## Adjustment of the biaxial strain in the (11-20) plane for a chosen density of AlAgO2 (P6_3/mmc)

The question here is at which biaxial strain in the (11-20) plane the density of AlAgO2 (P6_3/mmc) reaches 5.980 g/cm³, within 0.010 g/cm³. I answered it with CHGNet 0.3.0 calculations in the chgnet package. I could run the calculations only at the following settings: -1.5, -0.75, 0, +0.75 and +1.5 %.

My first calculation was made at 0 % and gave 6.072 g/cm³.
It is known that stretching a crystal usually lowers its density. Because the current value was too high, this pointed to +0.75 % as the next setting, and the run there gave 6.012 g/cm³.
From a straight line through the previous two runs, I estimated about +1.15 %. The nearest setting available was +1.5 %, where the value came out as 5.953 g/cm³.
The search ended without a match. The target of 5.980 g/cm³ falls between the results for the neighbouring settings +0.75 % and +1.5 %, but both lie outside the tolerance. I report +1.5 % as the closest, at 5.953 g/cm³, and linear interpolation places the target near +1.16 %.